**Finding the biaxial strain in the (0001) plane that gives Ga2In2Sb3P (R3m) a wanted volume per atom**

For Ga2In2Sb3P (R3m), we search for the biaxial strain in the (0001) plane that yields a volume per atom of 30.4 Å³, allowing a deviation of 0.1 Å³. Each trial is a calculation with PBE in VASP 6.6.1. Runs can be made at -1, 0, +1 and +2 %, but not at values in between or beyond these.

At 0 %, the initial run gives a value of 30.9 Å³.
The result up to this point is too high. It is known that stretching a crystal usually gives it more volume, so the setting has to be shifted accordingly, and with -1 % the calculation gives 30.4 Å³.
This lies within the tolerance of the target, so the search ends here.